# Looking through crystals of space group P3m1 that contain copper for the right mean nearest-neighbour distance

The task is to pick out, from 12 crystals of space group P3m1 that contain copper, one with a mean nearest-neighbour distance of 2.428 Å within 0.010 Å. The candidates are calculated singly with PET-OMat-S in UPET 0.3.1. Here is the mean atomic mass of each candidate, which we already know:

```
candidate     mean atomic mass (u)
Cu2RhIr                        106
Cu2Ag7Sn3                      103
In2Cu2Bi                       113
CuAg2Sn                         99
CuAg2Ru                         95
Mg2Cu4Te3S3                     65
Co2Ni2CuPd                      68
TbYZr2Cu4Ru4                    91
NiCuMo                          73
Al6CoNiCu2                      41
Al3CuIr                         67
Ni4Cu5Sn3                       76
```

For crystals of space group P3m1 that contain copper, past results suggest that a larger mean nearest-neighbour distance usually comes with a higher mean atomic mass. We pick candidates with that in mind.

We began with Cu2RhIr, whose mean nearest-neighbour distance comes out at 2.605 Å. The value is too high, so we went for Ni4Cu5Sn3, which has a lower mean atomic mass of 76 u. It gives 2.590 Å. To bring the value down to the target, we chose a crystal with a lower mean atomic mass, namely Al6CoNiCu2 at 41 u. The result is 2.431 Å. This crystal meets the target of 2.428 Å, which completes the search.